This search seeks the pressure at which the lattice parameter a of ZrAl2PbO6 (I-42m) equals 5.1160 Å within 0.0090 Å, computed with PBEsol in Quantum ESPRESSO. Calculations are available only at 0, 5, 10, 15 and 20 GPa.

The first run, at 5 GPa, gives 5.1669 Å.

The result so far is too high. Given that pressure usually shortens the lattice parameters, 15 GPa is run next and yields 5.0822 Å.

The linear estimate is about 11.0 GPa. Its nearest available setting, 10 GPa, returns 5.1219 Å.

This is within tolerance, and the search ends.